Locating a target elastic constant C11 among crystals with the wurtzite structure

Among 12 crystals with the wurtzite structure, the one with an elastic constant C11 of 194.94 GPa, within 6.00 GPa, was sought. The elastic constant C11 was calculated for one candidate at a time at the MACE-MPA-0 level with MACE 0.3.16. Earlier calculations provide the mean nearest-neighbour distance for every candidate. These values are given below.

| candidate | mean nearest-neighbour distance (Å) |
|---|---|
| CuCl | 2.336 |
| MgS | 2.466 |
| AcN | 2.531 |
| GaSb | 2.682 |
| MgSe | 2.599 |
| AlSb | 2.688 |
| SnC | 2.191 |
| InP | 2.586 |
| MgTe | 2.817 |
| AlN | 1.905 |
| MgO | 1.986 |
| AlP | 2.380 |

The choice of the next candidate was based on earlier results for crystals with the wurtzite structure, according to which a larger mean nearest-neighbour distance is mostly accompanied by a lower elastic constant C11. Initially, CuCl was calculated, and its elastic constant C11 was found to be 46.75 GPa. The result lay below the target. Accordingly, a candidate with a smaller mean nearest-neighbour distance was selected, namely AlN (1.905 Å), which gave 360.65 GPa. Fitting a straight line to the last two results pointed to a mean nearest-neighbour distance of about 2.133 Å. Next was SnC, with 2.191 Å, the nearest available. Result: 194.90 GPa. With this value, the crystal sought was found, and no further candidates were examined.